We are looking among 12 crystals that contain niobium for one with an elastic constant C44 of 42.1 GPa, give or take 4.0 GPa. Candidates are calculated one by one with PET-OMat-S in UPET 0.3.1.

From earlier calculations, the candidates have the following values of formation energy:

| candidate | structure | formation energy (eV/atom) |
|---|---|---|
| NbMo3 | Fm-3m | −0.0727 |
| Ta3NbC2 | P3m1 | −0.6038 |
| Ta2Nb3MoC6 | P3m1 | −0.4563 |
| Ta3NbN2 | P3m1 | −0.8286 |
| NbCrN2 | P-6m2 | −0.7280 |
| NbAlAgRu | I-4m2 | −0.0062 |
| ZrTi3NbN5 | I4mm | −1.5805 |
| NbMn | R-3m | 0.2865 |
| NbGaNi2 | P4/mmm | −0.2958 |
| ScNbGe4 | I422 | −0.1620 |
| Nb3Co2NiSi3 | P3m1 | −0.3136 |
| Hf2Nb2RuN5 | R3m | −1.0206 |

Earlier work on crystals that contain niobium gives a useful rule of thumb: higher formation energy, mostly lower elastic constant C44. That is what steers the next pick.

The first candidate is NbGaNi2, and its elastic constant C44 comes out at 111.7 GPa.

That is too high, so we move to a crystal with a higher formation energy: NbMn, at 0.2865 eV/atom. It gives 29.1 GPa.

A straight line through the last two results puts the target at a formation energy of about 0.1949 eV/atom. Of the crystals left, NbAlAgRu comes nearest, at −0.0062 eV/atom, and it gives 42.5 GPa.

So this is the one, and the search ends here.